### Shear strain between [001] and [110] as a means of setting the minimum optical phonon frequency of Ca3SnO (Pm-3m)

At which shear strain between [001] and [110] does the minimum optical phonon frequency of Ca3SnO (Pm-3m) reach 98.9 cm⁻¹, within 1.0 cm⁻¹? This was determined by SevenNet-l3i5 calculations in SevenNet 0.13.0. The setting may take the values 0, +2.25, +4.5 and +6.75 % and no others.

A first calculation at +6.75 % gives a value of 89.4 cm⁻¹. With the first run at the outermost setting and its value too low, only settings on the opposite side are left to consider. The next run, at +4.5 %, gives 95.2 cm⁻¹.

The last two runs, joined by a straight line, point to approximately +3.1 %. At +2.25 %, the closest available setting, the value is 101.0 cm⁻¹. The results for +2.25 % and +4.5 %, which are neighbours among the available settings, lie on opposite sides of 98.9 cm⁻¹, and neither is within the tolerance. The closest result is that of +2.25 %, namely 101.0 cm⁻¹. Drawing a straight line between the two results, the target is met at about +3.1 %.